### Finding the strain along [001] under uniaxial stress at which Sc3Al2GaN6 (Cm) reached a chosen mean nearest-neighbour distance

This search looked for the strain along [001] under uniaxial stress that gave Sc3Al2GaN6 (Cm) a mean nearest-neighbour distance of 1.965 Å, within 0.001 Å. The mean nearest-neighbour distance was calculated with PBEsol, using VASP 6.6.1. Runs were possible only at the settings -1.6, -0.8, 0, +0.8 and +1.6 %, so the calculations were limited to these values.

At 0 %, the first calculation gave 1.962 Å.

At this point the value was too low. From physics, stretching a crystal usually moves its atoms apart. Following this, +0.8 % was run next and gave 1.964 Å.

This met the target of 1.965 Å within the tolerance, so the search was complete.